# Finding the pressure that gives GaAs (zinc blende) a chosen band gap

For GaAs (zinc blende), I searched for the pressure that gives a band gap of 1.48 eV within 0.01 eV, using calculations with HSE06@PBE in GPAW 26.7.0. The crystal structures used here had already been relaxed with PBEsol. I could only run the calculations at 0, 0.5, 1, 1.5 and 2 GPa.

The first calculation was at 1.5 GPa, and the result was 1.44 eV.

The value was below the target, but with only one run I did not know in which direction to change the setting. I therefore tried 0.5 GPa next and got 1.32 eV.

The straight line through the two most recent points meets the target at about 1.83 GPa, so I chose 2 GPa as the nearest possible setting. This gave 1.50 eV.

So the search ended here. The settings 1.5 GPa and 2 GPa are next to each other, and their results bracket 1.48 eV without either being close enough. I report 2 GPa as the closest, with 1.50 eV. Drawing a straight line between the two results, I estimate that the target would be reached at about 1.83 GPa.